# Finding a wanted Debye temperature among crystals that contain iron

One candidate at a time, MACE-MPA-0 runs in MACE 0.3.16 look for a crystal among 11 crystals that contain iron with a Debye temperature of 661.5 K, within 6.0 K.

Earlier calculations give the volume per atom of each candidate:

\begin{tabular}{lrr}
\hline
candidate & structure & volume per atom (Å³) \\
\hline
FeNi2Ir3Si3 & P3m1 & 14.03 \\
FeCoPdPt & Pmmm & 13.80 \\
ScFeBi2O6 & R-3 & 13.66 \\
MnFeNi & Fmm2 & 11.41 \\
Sc5HfFeSb2 & Amm2 & 21.70 \\
MnFeNi5Pt & Pmmm & 12.02 \\
MnFe4Ni3Pt2 & Pm & 12.76 \\
Fe2Co4SiPb & R-3m & 12.71 \\
FeCoPt & C2/m & 13.24 \\
Sc3InFe2S8 & R-3m & 21.04 \\
FeSi & P2\_13 & 10.74 \\
\hline
\end{tabular}

Since a larger volume per atom has mostly meant a lower Debye temperature for crystals that contain iron in earlier results, the next candidate is picked by its volume per atom. First candidate: MnFeNi, with a Debye temperature of 441.1 K. The result is too low. Next comes FeSi, whose volume per atom is smaller (10.74 Å³). It gives 660.7 K. The result meets the target of 661.5 K, which ends the search with this crystal.